The question is which of 9 crystals of space group P3m1 has an effective electron mass of 0.265 mₑ, within 0.020 mₑ. I calculate the effective electron mass for one candidate at a time with optB86b-vdW in VASP.

From earlier calculations I already have the minimum direct gap for every candidate:

| candidate | minimum direct gap (eV) |
|---|---|
| Hf3Se2S4 | 1.31 |
| GaAlN2 | 2.81 |
| Al4TeSeS2 | 1.13 |
| InAlN2 | 0.92 |
| MgPbS2 | 1.58 |
| AlBN2 | 5.04 |
| AlBSbP | 1.13 |
| BeCdSeS | 0.94 |
| Ga4TeSeS2 | 0.31 |

In earlier results for crystals of space group P3m1, the ones with a larger minimum direct gap have mostly shown a larger effective electron mass. This guides which candidate I try next.

I start with Hf3Se2S4. Its effective electron mass comes out as 0.539 mₑ.

With the result above the target, I go to a smaller minimum direct gap and calculate Ga4TeSeS2 (0.31 eV). It gives 0.134 mₑ.

The linear estimate points to a minimum direct gap of about 0.63 eV. I take InAlN2, whose minimum direct gap of 0.92 eV is nearest among the remaining ones, and get 0.145 mₑ.

The value is below the target. I move to AlBSbP, whose minimum direct gap is larger (1.13 eV), and obtain 0.266 mₑ.

This is the crystal sought. The search is complete.